# Finding the biaxial strain in the (0001) plane that gives Si7Ge4SnC4 (P3m1) a target volume per atom

Goal: a volume per atom of 16.156 Å³ (tolerance 0.040 Å³) for Si7Ge4SnC4 (P3m1), by adjusting the biaxial strain in the (0001) plane. Method: PBEsol in VASP 6.6.1. I can only run calculations at the following settings: -1.6, -0.8, 0, +0.8 and +1.6 %.

I started at 0 % and obtained 15.983 Å³.
So far the result is too low. It is known that stretching a crystal usually gives it more volume. On that basis I continued with +1.6 %, which gave 16.392 Å³.
From a straight line through the last two runs I expected the target near +0.68 %. The run at +0.8 %, the nearest setting, gave 16.181 Å³.
The result lies within the tolerance of the target, so no further runs are needed.